What biaxial strain in the (0001) plane gives AlN (wurtzite) a minimum direct gap of 6.142 eV, within 0.020 eV? HSE06 calculations in Quantum ESPRESSO provide the answer. The structures were relaxed beforehand with LDA. Calculations are available only at -2.4, -1.6, -0.8 and 0 %.

The search starts at 0 %, which gives 5.748 eV. Too low at the end of the range: the first run leaves only one side to search. Running −0.8 % next gives 5.926 eV. A straight line through the last two runs reaches the target at about −1.77 %. The nearest available setting, −1.6 %, gives 6.101 eV. Continuing in the same direction, a run at −2.4 % gives 6.149 eV. That lies close enough to the target of 6.142 eV, and the search stops here. Between the runs, exactly 6.142 eV corresponds to about −2.283 %.